At which share of Hg replaced by Zn does the band gap of Cd4Hg2Se5S (Cm) come to 1.170 eV, within 0.040 eV? I tried to answer this with r2SCAN calculations in the unnamed code. I could only run the calculations at 0, 25, 50, 75 and 100 %, so the answer has to come from those settings.

I began with 100 %, which gives 1.304 eV. At the edge of the available range, the first setting gives a value above the target. The search is thus restricted to one side. Setting 50 % is tried next and yields 0.895 eV. Drawing a straight line through the last two results, I expect the target near 84 %. I ran the closest available setting, 75 %, and got 1.096 eV. The search finishes without a match. The target of 1.170 eV falls between the results for the neighbouring settings 75 % and 100 %, yet both miss it by more than the tolerance. I would pick 75 %, at 1.096 eV, as the closest, and a straight line between the two results crosses the target at roughly 84 %.